The share of Zn replaced by Cu is sought at which the density of ZnS (zinc blende) comes to 4.636 g/cm³, within 0.030 g/cm³. The density is calculated with LDA in SIESTA. Restriction: the setting is limited to 0, 25, 50, 75 and 100 %.

At 100 %, the first run gives 4.781 g/cm³. Since the first run already sat at an end of the range and came out too high, every remaining candidate lies on one side of it. Next: 50 %. Result: 4.510 g/cm³. Estimate (straight line, last two runs): 73 %. Available setting closest to it: 75 %, with 4.637 g/cm³. That meets the target: 75 %, with 4.637 g/cm³, after three runs.